Reaching a target density in Pb3C (P-4m2) by adjusting the biaxial strain in the (001) plane

Using PET-MAD-S 1.6 in UPET, we look for the biaxial strain in the (001) plane that brings the density of Pb3C (P-4m2) to 9.40 g/cm³, with a tolerance of 0.02 g/cm³. The available settings are limited to 0, +1, +2 and +3 %.

The first calculation is done at 0 %. It comes out at 9.50 g/cm³. Our current value is too high, and stretching a crystal usually lowers its density. The search therefore moves to +1 %, which gives 9.39 g/cm³. This lies within the tolerance around the target of 9.40 g/cm³, and the search stops after two runs. To hit 9.40 g/cm³ exactly, interpolation between the runs suggests a setting of about +0.91 %.